Which of 10 crystals of space group P-3m1 that contain antimony has a Fermi velocity of 2.19 ×10⁵ m/s, within 0.20 ×10⁵ m/s? We calculate the Fermi velocity for one candidate at a time, using PBEsol in GPAW.

The mean atomic mass is already known for every candidate. It is listed below.

| candidate | mean atomic mass (u) |
|---|---|
| NiCuSb2 | 91 |
| VMnSb2 | 87 |
| CrPdSb2 | 100 |
| TiCrSb2 | 86 |
| VCrSb2 | 87 |
| CrFeSb2 | 88 |
| CuAuSb2 | 126 |
| CuPtSb2 | 126 |
| CrPtSb2 | 123 |
| CuPdSb2 | 103 |

For crystals of space group P-3m1 that contain antimony, earlier results suggest a pattern. Where the mean atomic mass is higher, the Fermi velocity is mostly higher as well. We let this guide the search.

First in line is NiCuSb2. The calculated Fermi velocity is 7.40 ×10⁵ m/s. The value is above the target. We therefore choose TiCrSb2, which has a lower mean atomic mass of 86 u, and obtain 2.31 ×10⁵ m/s. The result lies within the tolerance, so we have found the crystal we wanted after two runs.